To identify, among 8 crystals of three elements, a crystal with a minimum direct gap of 1.9 eV to within 0.1 eV, HSE06@PBE calculations in GPAW are carried out for one candidate after another. Before these calculations, the structures were relaxed using rev-vdW-DF2. For each candidate, the mean atomic mass is available beforehand, as shown below.

```
candidate,mean atomic mass (u)
GeSnS2 (Pma2),63.9
ZrGeO3 (I4/m),42.4
Al2SeS (P-6m2),41.2
CdSn5S6 (Cmm2),74.9
In2Ge2O5 (P-3m1),50.5
Sn2H2O (C2/m),51.1
AlB3N4 (C2/m),14.4
ZnSn7S8 (Cm),72.1
```

The choice is guided by earlier results for crystals of three elements, in which the minimum direct gap is mostly smaller where the mean atomic mass is higher.

We begin with GeSnS2, which gives 1.2 eV.

The next candidate, In2Ge2O5, has a lower mean atomic mass, namely 50.5 u, since the last result was too low. Its value is 1.3 eV.

As the result falls short of the target, the next candidate should have a lower mean atomic mass. Al2SeS, with 41.2 u, yields 3.1 eV.

As the result exceeds the target, the next candidate should have a higher mean atomic mass. ZrGeO3, with 42.4 u, yields 3.0 eV.

No crystal meeting the target of 1.9 eV was found. On the basis of the results and of the rule by which candidates were chosen, its mean atomic mass ought to lie between 42.4 u and 50.5 u. None of the untried candidates falls there, and the closest result, that of In2Ge2O5, was 1.3 eV.